Let us find the share of N replaced by C at which GaAl3N4 (P-43m) reaches a lattice parameter a of 4.47 Å, to within 0.01 Å. We try settings one at a time, calculating each with VASP at the PBEsol level. Only the settings 0, 6.25, 12.5 and 25 % are open to us, so we work with these.

Our first try is at 12.5 %, and it comes out at 4.44 Å.

The result falls short, and we do not yet know which way to move. Trying 25 % gives 4.47 Å.

This is within the tolerance, so the search ends here.